# Finding the pressure at which ZnPbS2 (R-3m) reaches a target lattice parameter c

Which pressure gives ZnPbS2 (R-3m) a lattice parameter c of 19.426 Å, within 0.020 Å? Runs with PBE in VASP 6.6.1 are carried out until this is settled. The setup permits calculations at 0, 2, 4 and 6 GPa, and no other values can be chosen.

We begin at 6 GPa and obtain 19.179 Å. It is known that pressure usually shortens the lattice parameters. With the present value too low, the search therefore continues with 2 GPa, and the result is 19.424 Å. This result lies within the tolerance of the target, and the search ends here.